So for GaBSbP (P3m1), we're looking for the biaxial strain in the (0001) plane where the mean nearest-neighbour distance comes out at 2.186 Å, within 0.002 Å. The runs are r2SCAN, done in VASP. We can't pick any setting we like. We can run at 0, +1.5, +3 and +4.5 %, and only there.

First run: 0 %. Result: 2.156 Å. Our value is too low. Because stretching a crystal usually moves its atoms apart, the next step is +1.5 %. It gives 2.171 Å.

Draw a straight line through the last two runs. It hits the target at about +3.0 %. The nearest setting we can use is +3 %. There we get 2.186 Å. That is close enough to 2.186 Å. The search is done after three runs.